The task is to find the pressure at which HfSnPb2O6 (P4/mmm) has a mean nearest-neighbour distance of 2.200 Å, within 0.003 Å. The calculations are carried out with SevenNet-l3i5 in SevenNet. The set of available settings is limited to 0, 4, 8 and 16 GPa.

Starting at 0 GPa, we obtain 2.235 Å.

At this stage the value is too high. We know that pressure usually brings the atoms closer together, so we move to 8 GPa and obtain 2.200 Å. That is within the tolerance, so the search finishes after two runs.